# Finding the biaxial strain in its plane that gives AlN (single layer) the mean nearest-neighbour distance we want

At which biaxial strain in its plane does AlN (single layer) reach a mean nearest-neighbour distance of 1.8004 Å, within 0.0030 Å? I worked this out with PBE calculations in Quantum ESPRESSO 7.5. The setup allows runs at -1.6, -0.8, 0, +0.8 and +1.6 %, but not at any other setting.

I started at 0 %, which gave 1.8070 Å.

With the current value too high, and given that stretching a crystal usually moves its atoms apart, the sensible next step was -1.6 %. It produced 1.7781 Å.

The results at -1.6 % and 0 % bracket the target, so -0.8 % came next. That gave 1.7925 Å.

Neither of the adjacent settings -0.8 % and 0 % gets within the tolerance, although 1.8004 Å lies between what they give. The best of them is 0 %, with 1.8070 Å. By linear interpolation the target would be reached at about -0.36 %, which is not one of the available settings.